For Al2In3As4P (Cm), the mean nearest-neighbour distance depends on share of In replaced by Ga. Which value gives 2.47 Å, within 0.01 Å? PBE calculations in VASP decide. Only a limited set of settings is available. It consists of 0, 33.3, 66.7 and 100 %.

The search begins at 0 %, with a result of 2.50 Å.

At the end of the range, the first run gave a value that is too high. That leaves settings on one side only. Next is 66.7 %, which gives 2.47 Å.

The result matches 2.47 Å within the tolerance. We stop here.